## Selecting among crystals that contain zinc a crystal with a chosen formation energy

In this example we ask which of 15 crystals that contain zinc has a formation energy of -0.598 eV/atom, within 0.070 eV/atom. The formation energy is calculated for one candidate at a time, using SevenNet-l3i5 in SevenNet 0.13.0. The table below gives the mean atomic mass of each candidate, which is known in advance.

```
candidate	mean atomic mass (u)
MgZnCdO3 (P-3m1)	41.7
Zn2Fe3Au (P-3m1)	82.5
CaZn3O4 (Cm)	37.5
Y6ZnAg (P-6m2)	88.3
ZnCu2GeTe4 (Ama2)	96.9
ZnSO4 (F-43m)	26.9
MgZnO2 (Cmmm)	30.4
Zr2ZnNiGe2 (Immm)	75.3
Zn2SeS (P-4m2)	60.4
Zn2GaInO5 (P6_3/mmc)	43.9
Zn3AlGaO6 (Pm)	35.3
Zn3PbTe2Se2 (Pm)	102.1
Mg2Zn2Se3S (Pm)	56.0
Zn3Te2S (I-4m2)	80.6
Zn2Pb3Se2S3 (R3m)	100.6
```

Earlier results for crystals that contain zinc show that those with a higher mean atomic mass mostly have a higher formation energy. We use this trend to guide our choice.

The first candidate is Zn2GaInO5, with a calculated formation energy of -1.601 eV/atom. This is too low, so we next choose a crystal with a higher mean atomic mass: Zn3Te2S, whose mean atomic mass is 80.6 u. It gives -0.549 eV/atom. This is the crystal we were looking for, and the search ends here after two runs.